## Looking through crystals of four elements for the right volume per atom

Among 12 crystals of four elements, I'm looking for one whose volume per atom comes to 15.10 Å³, within 0.40 Å³. Method: PBEsol in VASP, one candidate per run.

The candidates, with their mean atomic mass, which is known already:

| candidate | structure | mean atomic mass (u) |
|---|---|---|
| ErYGaCd | F-43m | 109.57 |
| ZrCrCN | Cm | 42.31 |
| LiAlAs2O7 | C2 | 26.89 |
| ZrHf2TiN4 | I-4m2 | 69.01 |
| MgCdSnS3 | P3m1 | 58.60 |
| ZrPbSeO2 | P4/mmm | 81.88 |
| Zr2NiPtSi2 | P2_1/m | 82.07 |
| FeNiSbCl | P3m1 | 67.94 |
| NaZr2BiO6 | P4mm | 51.04 |
| Sr2PtSeO6 | C2/m | 54.53 |
| KLaHf2O6 | I-42m | 63.10 |
| TaNb3N4O4 | P1 | 48.31 |

Past results on crystals of four elements point one way. A higher mean atomic mass usually comes with a larger volume per atom, and that helps decide what to try.

Candidate 1 is MgCdSnS3, with a volume per atom of 20.41 Å³. That's too high, so next is a crystal with a lower mean atomic mass: LiAlAs2O7, at 26.89 u. It gives 10.91 Å³. A linear estimate from the two most recent results suggests a mean atomic mass of approximately 40.88 u. The nearest remaining candidate is ZrCrCN, with 42.31 u, which yields 10.36 Å³. Against the rule of thumb, ZrCrCN moved away from the target. Mean atomic mass is a guide, not the whole story. To bring the value up to the target, we chose a crystal with a higher mean atomic mass, namely NaZr2BiO6 at 51.04 u. The result is 14.22 Å³. The last two results, joined by a straight line, point to a mean atomic mass of about 53.03 u. Among the candidates left, Sr2PtSeO6 is nearest, with 54.53 u, and gives 14.83 Å³. This crystal fits the target of 15.10 Å³. The search ends here.